Finding the biaxial strain in the (001) plane that gives Ga3AlN4 (P-43m) a chosen maximum zone-centre phonon frequency without LO shift

The goal here is to find the biaxial strain in the (001) plane at which Ga3AlN4 (P-43m) has a maximum zone-centre phonon frequency without LO shift of 723.01 cm⁻¹, within 0.80 cm⁻¹. We answer this with PET-MAD-S 1.6+D3(BJ), using UPET. The runs can only be made at the following settings: -0.8, 0, +0.8 and +1.6 %.

The first run, at 0 %, gives 715.79 cm⁻¹. We are below the target, but one run cannot tell us the direction. A second run at +1.6 % gives 707.15 cm⁻¹.

From the last two runs, a linear estimate gives about -1.34 %. The run at -0.8 %, the nearest setting available, yields 722.94 cm⁻¹. This is within the tolerance, so the search ends after three runs.